The task is to set the pressure so that the density of CdSnPbSe3 (I4mm) is 7.66 g/cm³, give or take 0.04 g/cm³. We use PBEsol calculations in VASP. Only the following settings are possible for the runs: 0, 2, 4 and 8 GPa.

The first run is at 0 GPa. It gives 7.21 g/cm³. It is known that pressure raises the density. The current value is too low, so the next setting was 4 GPa. This run gave 7.68 g/cm³.

So the target of 7.66 g/cm³ is met within the tolerance. It took two runs. Between the runs, interpolation gives about 3.83 GPa for exactly 7.66 g/cm³.